**Finding a wanted bulk modulus among crystals that contain silver**

Find one of 10 crystals that contain silver whose bulk modulus is 181.8 GPa, within 6.0 GPa. You compute the candidates one after another using MACE-MPA-0 in MACE 0.3.16. Earlier calculations give the volume per atom for every candidate. We collect these values in the following table.

```
candidate       structure  volume per atom (Å³)
LiAgTe       half-Heusler                24.288
NiAg11Sn3Sb            Pm                19.023
Nb2Co3Ag             R-3m                14.064
Al2CoAg              P3m1                14.882
LaHf2AgO6          P4/mmm                13.867
AgPd3          Cu3Au type                15.985
AgAuPdSn           Pmn2_1                18.351
MnIn2AgSeS3            Cm                25.821
InAg6Sn            P4/mmm                19.271
AlAgPt2Mo12          P2/m                15.746
```

The choice follows a trend from earlier results for crystals that contain silver. Where the volume per atom is larger, the bulk modulus is mostly lower.

The first candidate is AgAuPdSn, and its bulk modulus comes out as 94.0 GPa. Too low, so you choose LaHf2AgO6, whose volume per atom is smaller at 13.867 Å³. The calculation gives 181.2 GPa. That matches the target of 181.8 GPa, and the search ends after two runs.